**Finding the strain along [11-20] under uniaxial stress at which CeIr3 (R-3m) reaches a target volume per atom**

Target: a volume per atom of 17.53 Å³ (tolerance 0.01 Å³) for CeIr3 (R-3m), to be reached by adjusting the strain along [11-20] under uniaxial stress. Method PBEsol, code VASP 6.6.1. The available settings are -1.6, -0.8, 0, +0.8 and +1.6 %, and runs at any other setting are not possible.

At 0 %, the result is 17.47 Å³. Stretching a crystal usually gives it more volume. With the value too low, +1.6 % is the next setting, and it yields 17.53 Å³. That meets the target of 17.53 Å³. Search complete.